The problem is to find the biaxial strain in the (001) plane at which the volume per atom of SiGe (Cm) reaches 22.34 Å³, within 0.06 Å³. Calculations with PBE in GPAW 26.7.0 are used to answer it. The search is restricted to the settings at which runs can be performed, namely -1.6, -0.8, 0, +0.8 and +1.6 %.

We begin at 0 %, which yields 22.09 Å³. We know from physics that stretching a crystal usually gives it more volume. With the present value too low, the appropriate next setting is +0.8 %, and the calculation there gives 22.38 Å³. The result therefore meets the target within the tolerance. In total, two runs were needed.